Target entropy at 298 K among crystals with the Heusler structure

The question here is which of the 11 crystals with the Heusler structure comes to an entropy at 298 K of 31.10 J/(K·mol of atoms), to within 0.40 J/(K·mol of atoms). Calculations are done one candidate at a time, with PET-OMAD-S in UPET.

Earlier calculations give the following values of volume per atom for the candidates:

```
candidate  volume per atom (Å³)
Al2NiCu                    12.2
LiAl2Pt                    13.8
TiGaNi2                    12.3
Li2MgTl                    18.5
LiIn2Pt                    17.3
LiGa2Ru                    13.4
LiGa2Pt                    14.1
TiAlCu2                    13.2
Ni2AgSn                    14.0
ZrInCu2                    15.9
MgCdAg2                    17.8
```

Among crystals with the Heusler structure, a larger volume per atom has mostly gone with a higher entropy at 298 K in earlier results. The search used this as a guide.

A first calculation for Al2NiCu returns 29.07 J/(K·mol of atoms).

To bring the value up, a candidate with a larger volume per atom is needed. TiAlCu2, whose volume per atom is 13.2 Å³, gives 31.07 J/(K·mol of atoms).

That matches 31.10 J/(K·mol of atoms) closely enough, so the search stops after two runs.